Matching a wanted change in volume per atom within tellurium-doped crystals

We look for a crystal with a change in volume per atom of −2.49 %, give or take 0.20 %, among 12 tellurium-doped crystals. Each candidate is calculated in turn with rev-vdW-DF2 in VASP. From earlier calculations, the distance to the site's neighbours of each candidate is already known. The values are listed below.

```
candidate  crystal structure                      defect  mean distance to neighbours (Å)
InI                     Cmcm  Te-doped, cell of 24 atoms                             3.16
WMoSe3S                 P3m1  Te-doped, cell of 24 atoms                             2.71
WSe2                P6_3/mmc  Te-doped, cell of 24 atoms                             2.74
BiSeI                   Pnma  Te-doped, cell of 24 atoms                             3.15
Sn2SeS3                 P3m1  Te-doped, cell of 36 atoms                             2.90
ZrSe2              CdI2 type  Te-doped, cell of 27 atoms                             2.79
MoSeS                  P-3m1  Te-doped, cell of 36 atoms                             2.70
InBr                    Cmcm  Te-doped, cell of 24 atoms                             3.13
Mo2SeS3               P2_1/m  Te-doped, cell of 24 atoms                             2.71
SbSI                    Pnma  Te-doped, cell of 24 atoms                             3.02
MoPI                  P6_3mc  Te-doped, cell of 24 atoms                             2.75
GeS                     Pnma  Te-doped, cell of 32 atoms                             2.75
```

In tellurium-doped crystals, as earlier results show, the change in volume per atom mostly decreases as the distance to the site's neighbours becomes larger. This served as our guide in the search.

The first candidate is Te-doped MoSeS, and its change in volume per atom comes out as 1.11 %. To bring the value down, we take Te-doped InBr, which has a larger distance to the site's neighbours (3.13 Å). This gives −2.43 %. This crystal is the one the search was after. Finding it took two runs in total.